Which of these 8 films with (11-20) faces has an electron affinity of 2.268 eV, to within 0.090 eV? We work through them one at a time with HSE06 in VASP. We did not relax the structures again here. They come from an earlier relaxation with PBE.

For each candidate, the band gap is known from earlier calculations and is given in the following table.

```json
[
  {"candidate": "Cd2TeSe(11-20)", "crystal structure": "P3m1", "film": "9.1 Å", "band gap (eV)": 2.233},
  {"candidate": "Ga2In2AsPN2(11-20)", "crystal structure": "–", "film": "8 Å, P at the surface", "band gap (eV)": 1.186},
  {"candidate": "SiGe(11-20)", "crystal structure": "R-3m", "film": "7.9 Å, H-capped", "band gap (eV)": 1.803},
  {"candidate": "InSb(11-20)", "crystal structure": "wurtzite", "film": "4.7 Å", "band gap (eV)": 1.994},
  {"candidate": "Na3ICl2(11-20)", "crystal structure": "P-3m1", "film": "8.5 Å", "band gap (eV)": 4.375},
  {"candidate": "SrMgTeSe(11-20)", "crystal structure": "R3m", "film": "6.5 Å", "band gap (eV)": 2.519},
  {"candidate": "WO3(11-20)", "crystal structure": "P6/mmm", "film": "12.4 Å", "band gap (eV)": 1.128},
  {"candidate": "Cd3SeS2(11-20)", "crystal structure": "P3m1", "film": "8.5 Å", "band gap (eV)": 2.493}
]
```

A useful guide for films with (11-20) faces: in earlier results, a larger band gap mostly came with a smaller electron affinity. We choose candidates with this in mind.

First up is Cd2TeSe(11-20), with a result of 3.886 eV. Too high. The next candidate is Na3ICl2(11-20), with a larger band gap of 4.375 eV, and it gives 1.988 eV. Since we fell short, we look for a smaller band gap. SrMgTeSe(11-20), at 2.519 eV, gives 2.269 eV. That meets the target of 2.268 eV within the tolerance, and the search stops here.